Search among films that contain silicon for a specified work function

We sought, among 13 films that contain silicon, a crystal with a work function of 4.462 eV, within 0.070 eV. The work function was calculated for one candidate at a time with PBE in GPAW 26.7.0.

Earlier calculations provide the mean nearest-neighbour distance for every candidate. These values are collected in the following table.

| candidate | crystal structure | film | mean nearest-neighbour distance (Å) |
|---|---|---|---|
| Ti2SiSn(100) | Pmn2_1 | 7.6 Å | 2.621 |
| LaMn2Si2(101) | I4/mmm | 7.5 Å | 2.475 |
| Ni3Si2Ge(001) | – | 8 Å, Ge at the surface | 2.297 |
| Si3Ge4C(11-20) | P3m1 | 5.7 Å | 2.236 |
| WSi2(100) | I4/mmm | 4.8 Å | 2.563 |
| TaNb2Si6(0001) | – | 13 Å, Ta at the surface | 2.599 |
| Mn2GaSi(100) | Pmn2_1 | 5.8 Å | 2.446 |
| BaSi(001) | Cmcm | 8.3 Å | 2.887 |
| MoSiGe(001) | Cmcm | 9.3 Å | 2.570 |
| Si3Ge5C2(010) | Cm | 5.5 Å | 2.090 |
| NiPtSi2(010) | Pmn2_1 | 5.4 Å | 2.346 |
| HfSi(100) | Pnma | 3.5 Å | 2.551 |
| CoIrSiGe(100) | P2_1 | 13.9 Å | 2.344 |

The choice of the next candidate draws on earlier results for films that contain silicon, in which a larger mean nearest-neighbour distance was mostly accompanied by a smaller work function.

Starting with NiPtSi2(010), the calculated work function is 5.045 eV. This is too high, so a crystal with a larger mean nearest-neighbour distance was chosen next: HfSi(100), with a mean nearest-neighbour distance of 2.551 Å. It gives 3.185 eV. A linear estimate from the two most recent results places the target near a mean nearest-neighbour distance of 2.410 Å. The nearest remaining candidate is Mn2GaSi(100), with 2.446 Å, which yields 4.458 eV. This is the crystal sought, identified after three runs.